**Which biaxial strain in the (0001) plane yields the wanted birefringence in Y2O3 (P-3m1)**

Which biaxial strain in the (0001) plane gives Y2O3 (P-3m1) a birefringence of -0.0279? A deviation of up to 0.0010 is accepted. The birefringence is calculated with LDA in Quantum ESPRESSO. The geometries come from an earlier relaxation with r2SCAN. Only 0, +0.8, +1.6 and +2.4 % are open to calculation.

We start at 0 % and get -0.0451.

The value from the first run is too low. That run used an extreme setting, so every remaining setting lies on one side. We try +1.6 % next and get -0.0286.

The target is -0.0279, and this result lies within the tolerance. We stop here.